This section describes a search among 14 crystals that contain tellurium for a volume per atom of 28.81 Å³, within a tolerance of 0.80 Å³. Each candidate was calculated in turn with PBE as implemented in VASP 6.6.1.

The mean atomic mass of every candidate is known in advance and is listed below.

| candidate | structure | mean atomic mass (u) |
|---|---|---|
| ZnBe4Te | I4/mmm | 38.2 |
| ZnTe3O | P6/mmm | 92.8 |
| InTe3 | P6_3/mmc | 124.4 |
| HfTeSe5 | P3m1 | 100.1 |
| SiBi2Te5 | Cmcm | 135.5 |
| GeSb3Te | P4mm | 113.1 |
| SbTe2O3 | P4mm | 70.8 |
| Be3TeO2 | P6/mmm | 31.1 |
| CdTe | P4/nmm | 120.0 |
| PbTe | CsCl type | 167.4 |
| ZnCd2Te3 | I-4m2 | 112.2 |
| Cs4ErTe | P6/mmm | 137.8 |
| Ti3Te2Se | P4mm | 79.6 |
| Sn2Sb3Te2 | R-3m | 122.6 |

The choice is guided by earlier results for crystals that contain tellurium: those with a higher mean atomic mass mostly also have a larger volume per atom.

Starting with Sn2Sb3Te2, we obtain a volume per atom of 31.02 Å³. This is above the target, so we turned to GeSb3Te, whose mean atomic mass of 113.1 u is lower. Its result is 29.55 Å³. This crystal therefore meets the requirement, and no further candidates need to be calculated.